# Searching crystals that contain manganese for a target mean nearest-neighbour distance

Which of 14 crystals that contain manganese has a mean nearest-neighbour distance of 2.386 Å, within 0.020 Å? We calculate the mean nearest-neighbour distance for one candidate at a time, using PET-OMat-S in UPET. The table below gives the known mean atomic mass of every candidate.

| candidate | mean atomic mass (u) |
|---|---|
| TaMnSi4 (C2/m) | 58.0 |
| MnNi4 (I4/mmm) | 57.9 |
| MnFe3Co10 (P3m1) | 58.0 |
| MnInNiPt (F-43m) | 105.9 |
| TaMnSi (P-62m) | 88.0 |
| Na2MnF6 (Fm-3m) | 23.9 |
| MnCoAs (P4/nmm) | 62.9 |
| MnAlNiPd (P4mm) | 61.8 |
| MnFe4Co3 (Im-3m) | 56.9 |
| MnIn2FeO6 (P-6m2) | 43.6 |
| Sr2VMnO6 (P4/mmm) | 37.7 |
| Mn3AlC (Pm-3m) | 40.8 |
| Mn3Co3Ni2N2 (P4mm) | 48.7 |
| Mn2FeCo (Pmm2) | 56.2 |

I used a trend from earlier results for crystals that contain manganese. In these, a higher mean atomic mass mostly comes with a larger mean nearest-neighbour distance.

For MnInNiPt, the first candidate, we get 2.713 Å. The value is too high, so the next crystal needs a lower mean atomic mass. We try TaMnSi (88.0 u) and get 2.461 Å. This is too high. So we pick a crystal with a lower mean atomic mass: MnCoAs, with 62.9 u. It gives 2.400 Å. The value is close enough to 2.386 Å. This crystal is the answer.